Among 11 crystals that contain antimony, one with an elastic constant C11 of 48.64 GPa within 8.00 GPa is sought. Candidates are calculated one after another using SevenNet-0 in SevenNet 0.13.0. The mean nearest-neighbour distance of every candidate is known from earlier calculations and is given in the following table.

| candidate | mean nearest-neighbour distance (Å) |
|---|---|
| In7Cu4Sb (R3m) | 2.7691 |
| KBa4Sb3O (I4/mcm) | 2.9018 |
| Ca2SbF (P4/mmm) | 2.6534 |
| Pb2SbF (P4/mmm) | 2.7974 |
| NiSb2O6 (P-31m) | 2.0346 |
| Ba2TaSbO6 (P4/mmm) | 2.2460 |
| Ni2BiSb (P-6m2) | 2.5793 |
| MgZrNi2Sb2 (R3m) | 2.6337 |
| CuSbC2O6 (R-3) | 1.4955 |
| Ba3CdSb2O9 (P-3m1) | 2.2120 |
| ThSbS (P4/nmm) | 2.8164 |

The choice of candidates rests on a trend seen in earlier results for crystals that contain antimony, where a larger mean nearest-neighbour distance mostly comes with a lower elastic constant C11.

Ba2TaSbO6 is taken first and gives 246.37 GPa. This is too high, so a crystal with a larger mean nearest-neighbour distance is taken next: KBa4Sb3O, whose mean nearest-neighbour distance is 2.9018 Å. It gives 30.80 GPa. The last two results, taken on a straight line, point to a mean nearest-neighbour distance of about 2.8475 Å. The closest remaining crystal, ThSbS with 2.8164 Å, gives 125.87 GPa. The search ended without a match. The results so far and the rule that guided the search place the wanted crystal at a mean nearest-neighbour distance between 2.8164 Å and 2.9018 Å, but none of the untried candidates lies in that range. The closest result was that of KBa4Sb3O, at 30.80 GPa.